A search among crystals that contain sulfur for a given band gap

The task is to identify which of 12 crystals that contain sulfur has a band gap within 0.100 eV of 2.140 eV, calculating the band gap with SCAN in GPAW for one candidate at a time. The geometries come from a prior relaxation with r2SCAN.

The following table gives the known mean atomic mass of every candidate.

```
candidate            mean atomic mass (u)
BeS (zinc blende)                      21
Cu2GeS3 (Cm)                           49
Zn3SeS2 (P3m1)                         57
Zn2Cd2Te2SeS (Pmm2)                    90
GaInS2 (I222)                          62
Y2NbTe2S (P-3m1)                       93
ZrS2 (Pca2_1)                          52
SiGeS2O2 (C2)                          33
Mg2AlCuS4 (I-42m)                      33
Al2Ag2SeS3 (C2)                        56
AlInS3 (R3c)                           48
ZnCd2S3 (I-4m2)                        64
```

Among crystals that contain sulfur, a higher mean atomic mass has mostly gone with a smaller band gap in earlier results, and the search uses this as a guide.

1. First, BeS is calculated. Its band gap is 3.594 eV.
2. Above target, so the search moves to AlInS3, with a higher mean atomic mass (48 u), and obtains 2.124 eV.

This is the crystal the search was looking for.